Adjusting the biaxial strain in the (001) plane to reach a target volume per atom in CrO3 (Ama2)

I looked for the biaxial strain in the (001) plane at which CrO3 (Ama2) has a volume per atom of 14.48 Å³, allowing 0.03 Å³ either way, using PBE+D3(BJ) in the unnamed code. Runs are possible only at the following settings: -3.6, -2.4, -1.2 and 0 %.

A first run at 0 % gave a value of 14.72 Å³. It is known that stretching a crystal usually gives it more volume. As the value was too high, the next run used -2.4 %, and the result was 14.27 Å³. A linear estimate from the last two runs places the target at about -1.3 %. I ran the nearest available setting, -1.2 %, and obtained 14.49 Å³. With this result the target is met within the tolerance, after three runs.